Finding a target minimum direct gap among crystals of space group I-4m2 that contain selenium

The aim was to find, among 12 crystals of space group I-4m2 that contain selenium, one whose minimum direct gap is 0.667 eV to within 0.100 eV. I used HSE06 in VASP and calculated one candidate at a time. For the structures I relied on a prior relaxation with PBE. I already had the mean atomic mass for each candidate, as given below.

```
candidate,mean atomic mass (u)
Cd5TeSe4,100.6
Cd5Se3S2,86.3
Zn5TeSe2S2,67.7
CdPb4Se5,133.6
Be4CdSe5,54.3
Mg5Se3S2,42.3
Zn5Se3S2,62.8
CdHg2Te2Se,141.3
ZnHg2Te2Se,133.5
Mg4CdSe5,60.4
Zn4CdSe5,76.9
BeHg2Te2Se,124.1
```

For crystals of space group I-4m2 that contain selenium, earlier results indicate that a higher mean atomic mass mostly goes with a smaller value of minimum direct gap, and I chose the candidates with this in mind. For the first candidate, ZnHg2Te2Se, the minimum direct gap is 0.327 eV. That is too low, so I turned next to a crystal with a lower mean atomic mass: BeHg2Te2Se, whose mean atomic mass is 124.1 u. It gives 0.622 eV. So this is the crystal that the search was meant to find, reached after two runs.